I am looking for a crystal among 12 crystals that contain selenium whose minimum direct gap is 2.0 eV, give or take 0.1 eV. Each candidate is calculated separately with WC in SIESTA 5.4.2. All structures used here had already been relaxed with PBEsol. The mean atomic mass is already known for every candidate and is listed below.

| candidate | mean atomic mass (u) |
|---|---|
| BiSbTe2Se2 (Cm) | 124 |
| Tl3AsSe3 (R3m) | 132 |
| CsBSe3 (P2_1/c) | 76 |
| Zn4CdSe5 (R3m) | 77 |
| Y2CdSe4 (spinel) | 87 |
| BaZrSeO2 (P4/mmm) | 68 |
| Ge2Se3S (C2) | 69 |
| CdSe2O5 (C2/c) | 44 |
| TaVCu6Se8 (P-4m2) | 78 |
| Mg4Pb4SeS7 (Cm) | 77 |
| YAlSe3 (Imma) | 71 |
| SnPb4TeSe4 (R3m) | 139 |

Earlier results for crystals that contain selenium show that those with a higher mean atomic mass mostly have a smaller minimum direct gap. This relation guides the choice among the candidates. For CdSe2O5, the first candidate, I get 3.1 eV. That is too high, so the next candidate should have a higher mean atomic mass. I chose TaVCu6Se8, whose mean atomic mass is 78 u. It gives 1.1 eV. A straight line through the last two points gives a target mean atomic mass of roughly 63 u. Among those left, BaZrSeO2 is closest at 68 u, and its result is 1.9 eV. This crystal meets the criterion, so I stopped after three runs.